Which of 12 crystals that contain phosphorus has a density of 4.875 g/cm³, within 0.080 g/cm³? We calculate the density one candidate at a time with SevenNet-l3i5+D3(BJ) in SevenNet.

The table lists each candidate with its known mean atomic mass.

| candidate | structure | mean atomic mass (u) |
|---|---|---|
| Os2P2NCl | Pc | 82 |
| Ga5As3P2 | R3m | 64 |
| AuAsP2S7 | C2 | 51 |
| GaBPN | R3m | 31 |
| In5As3P2 | R3m | 86 |
| Ga2InP3 | P6_3mc | 58 |
| Sc2AsPO8 | I-4m2 | 27 |
| Al4In4Sb4As3P | R3m | 82 |
| Al2SbP | R3m | 52 |
| Sr4P2O | I4/mmm | 61 |
| Al5As3P2 | R3m | 42 |
| Mg2PBr | R3m | 40 |

Guided by earlier results for crystals that contain phosphorus, in which the density is mostly higher where the mean atomic mass is higher, the search proceeds accordingly.

For In5As3P2, the first candidate, the density comes out as 5.224 g/cm³. Since the value lies above the target, we choose Os2P2NCl, a crystal with a lower mean atomic mass (82 u). It returns 9.857 g/cm³. The rule of thumb fails for Os2P2NCl, whose result moved away from the target. The mean atomic mass alone does not decide the outcome. To lower the result, the search moves to a lower mean atomic mass with Sc2AsPO8 (27 u), which gives 4.002 g/cm³. A straight line through the last two results puts the target at a mean atomic mass of about 35 u. Of the remaining candidates, GaBPN comes nearest (31 u) and gives 4.452 g/cm³. A linear estimate from the last two results places the target near a mean atomic mass of 35 u. The closest remaining candidate, Mg2PBr at 40 u, yields 2.549 g/cm³. Mg2PBr departs from the rule of thumb, as its result lies further from the target. Factors beyond mean atomic mass play a role. Since the value lies below the target, we choose Ga5As3P2, a crystal with a higher mean atomic mass (64 u). It returns 4.878 g/cm³. With the target of 4.875 g/cm³ met, this crystal is the one sought, found after six runs.